Using PET-MAD-S 1.6 in UPET, we calculate the maximum zone-centre phonon frequency without LO shift of 13 crystals that contain zirconium one by one until one reaches 773.35 cm⁻¹ within 20.00 cm⁻¹. The table lists the mean nearest-neighbour distance of each candidate as obtained in earlier calculations.

| candidate | structure | mean nearest-neighbour distance (Å) |
|---|---|---|
| ZrTi2MoC4 | P2/m | 2.1877 |
| Zr2TiNbN4 | C2/m | 2.1953 |
| ZrHfW2N4 | I-4m2 | 2.1915 |
| ZrSi3Ge4 | Pm | 2.4452 |
| ZrTi3Si4 | P2_1/m | 2.4985 |
| ZrHfO4 | P2/c | 2.0649 |
| ZrMoSiC | R3m | 2.3007 |
| Zr2P2S | P-3m1 | 2.6138 |
| ZrIrSi2 | Pmn2_1 | 2.5486 |
| Zr2Pb2N3F3 | Pmmm | 2.2650 |
| Zr4GeP7 | Pm | 2.6092 |
| ZrNbRuC | P-6m2 | 2.3668 |
| Zr2NbVSi4 | Pmmm | 2.5995 |

In earlier results for crystals that contain zirconium, the maximum zone-centre phonon frequency without LO shift is mostly lower where the mean nearest-neighbour distance is larger. This is used to pick candidates. The first candidate is Zr2P2S, with a maximum zone-centre phonon frequency without LO shift of 325.65 cm⁻¹. This is too low, so next is a crystal with a smaller mean nearest-neighbour distance: ZrHfO4, with 2.0649 Å. It gives 783.26 cm⁻¹. This is the crystal that was looked for, and the search ends.